**Dependence of the band gap of Al2GaInO6 (R3) on biaxial strain in the (10-10) plane**

Calculations with CP2K 2026.2 at the LDA level are used to find the biaxial strain in the (10-10) plane at which Al2GaInO6 (R3) has a band gap of 3.47 eV ± 0.01 eV. The permitted settings are -3.6, -2.4, -1.2 and 0 %. No other values can be requested.

Starting value: 3.29 eV at 0 %. Result of the first run, at an extreme setting: too low. Settings on one side are therefore excluded, and -2.4 % is run next. It gives 3.45 eV.

The last step moved in the right direction but not far enough. The next run, at -3.6 %, gives 3.47 eV. That lies within the tolerance, so no further runs are made.